Calculations with r2SCANh in VASP are used to determine the shear strain between [110] and [001] at which BP (zinc blende) has a band gap of 1.652 eV, within 0.020 eV. Runs can be carried out at 0, +1.5, +3 and +4.5 %, and at no other settings.

For the first run, at 0 %, the value obtained is 1.959 eV. Because the opening run at the extreme end of the range already produced a value above the target, the search could move in one direction only. At +3 % the result was 1.778 eV. The last two runs, joined by a straight line, point to roughly +5.1 %. Since +4.5 % is the nearest setting available, it is calculated next and gives 1.645 eV. The result is close enough to the target value of 1.652 eV, so the search ends after three runs.